Runs at different values of the pressure were performed with PBEsol in VASP 6.6.1 in order to bring the lattice parameter c of Zr2HfTiO8 (P-42m) to 4.9834 Å, within 0.0030 Å. The set of settings for which runs are possible is limited to 0, 2.5, 5, 7.5 and 10 GPa.

A first run at 0 GPa gives 5.0340 Å. Because pressure usually shortens the lattice parameters, and the current value is too high, the search was moved to 2.5 GPa. There, 5.0168 Å was obtained. A straight line through the last two results reaches the target at about 7.4 GPa. The nearest available setting, 7.5 GPa, gives 4.9848 Å. Since the deviation from 4.9834 Å is within the tolerance, this setting was accepted and the search was terminated after three runs.